Tuning the lattice parameter a of ZnO (rock salt) through the share of Zn replaced by Cd

The task was to set the share of Zn replaced by Cd so that ZnO (rock salt) had a lattice parameter a of 4.5227 Å, within 0.0200 Å. Calculations with r2SCAN in the unnamed plane-wave code answered it. Runs were possible only at 0, 25, 50, 75 and 100 %.

We started at 0 %. The result was 4.2675 Å.

The first run sat at the edge of the available settings, and its value came out too low. That left one side to search. 25 % came next and gave 4.4079 Å.

The linear estimate from the last two runs was about 45 %. The nearest setting we could use was 50 %. There the value was 4.5233 Å.

This lay within the tolerance of the target, so we stopped.

All runs described above are collected here, in the order in which they were done.

\begin{tabular}{lr}
\hline
share replaced (\%) & a (Å) \\
\hline
0 & 4.2675 \\
25 & 4.4079 \\
50 & 4.5233 \\
\hline
\end{tabular}